The aim of this search is to find the share of Sc replaced by Al at which the volume per atom of YSc5N6 (C2/m) reaches 9.543 Å³, within 0.100 Å³. Each run is a PBE calculation in VASP 6.6.1. Only the settings 0, 20, 60, 80 and 100 % can be computed.

The first run, at 80 %, gives 10.211 Å³. This is above the target, and a single run does not show which way to move, so a second run is made at 20 %. It gives 11.655 Å³. The change went the wrong way. Moving to the other side, to 100 %, gives 9.564 Å³. At 100 % the value is 9.564 Å³, which is within the tolerance. The search is complete after three runs.

For reference, the following table gives each run in sequence, as it was performed.

| share replaced (%) | volume per atom (Å³) |
|---|---|
| 80 | 10.211 |
| 20 | 11.655 |
| 100 | 9.564 |